For HgPbSeS (R3m), I'm looking for the pressure that gives a mean nearest-neighbour distance of 2.8155 Å ± 0.0030 Å, using PBEsol in VASP. The settings we could run are 0, 1, 2 and 4 GPa. Nothing in between was computed.

First run at 4 GPa: 2.7862 Å.

Pressure usually brings the atoms closer together. Given that the value is too low, 1 GPa is the sensible next setting, and it gives 2.8228 Å.

Drawing a straight line through the last two results puts the target near 1.6 GPa. I ran the nearest setting, 2 GPa, and got 2.8095 Å.

This search ends without a match. The target, 2.8155 Å, falls between the results for the neighbouring settings 1 GPa and 2 GPa, and neither is close enough. 2 GPa comes nearest, with 2.8095 Å. A linear estimate puts the target at roughly 1.5 GPa.